The question in this section is which of 16 crystals that contain indium has a transverse speed of sound of 2.103 km/s, to within 0.070 km/s. The transverse speed of sound was calculated one candidate at a time with HSE06 in the unnamed plane-wave code.

Values of the mean nearest-neighbour distance from earlier calculations are available for all the candidates and are listed in the table.

```
candidate      structure  mean nearest-neighbour distance (Å)
In2Pd       antifluorite                                 2.77
InCuSn      half-Heusler                                 2.77
YInCO             P6_3mc                                 2.22
Al5InP6             C222                                 2.39
InWO4               Cmmm                                 1.97
InNiSn            I4/mmm                                 2.70
In3BN4             P-43m                                 1.83
InNiAuSn            P3m1                                 2.62
InAuPd2           P4/mmm                                 2.84
InNiCuPd            Pmmm                                 2.66
ScIn2Cu3O6          C2/m                                 1.92
In4CoPd           P4/mmm                                 2.68
InAuSn      half-Heusler                                 2.88
InNiSn      half-Heusler                                 2.67
La3InO             Pm-3m                                 2.75
In2Ru             P4/mmm                                 2.73
```

Previous results indicate that, for crystals that contain indium, those with a larger mean nearest-neighbour distance tend to have a lower transverse speed of sound. I used this to select the candidates.

I began with YInCO, which gives 3.538 km/s. The value is above the target, so the next candidate has a larger mean nearest-neighbour distance. This is InAuSn (2.88 Å), which gives 1.371 km/s. Based on a straight line through the last two results, the mean nearest-neighbour distance needed is about 2.66 Å. The closest remaining candidate is InNiCuPd (2.66 Å), giving 2.422 km/s. The last two results give a linear estimate of about 2.73 Å for the mean nearest-neighbour distance. Among those left, In2Ru comes nearest at 2.73 Å, and its result is 2.688 km/s. Contrary to the rule of thumb, In2Ru is further from the target, so other factors besides the mean nearest-neighbour distance must play a part. The search continues. Since the result is too high, I moved to InAuPd2, whose mean nearest-neighbour distance is larger at 2.84 Å, and this gives 2.069 km/s. Since this is within the tolerance, the search ended here with the crystal that was being looked for, having needed five runs.